Using UPET 0.3.1 with PET-OMat-S, we determined which biaxial strain in the (001) plane brings the density of MnFeNi4Pd2 (P4/mmm) to 9.24 g/cm³, allowing a deviation of 0.01 g/cm³. Runs are available at -0.5, 0, +0.5 and +1 % and at no other settings.

The first run, at 0 %, gives 9.31 g/cm³. Because stretching a crystal usually lowers its density, a result that is too high points towards +0.5 %. The calculation at that setting gives 9.28 g/cm³.

The last two values, joined by a straight line, point to about +1.17 %. Since +1 % is the closest available setting, it was used next and gives 9.24 g/cm³. With the target of 9.24 g/cm³ now matched within the tolerance, the search ends after three runs.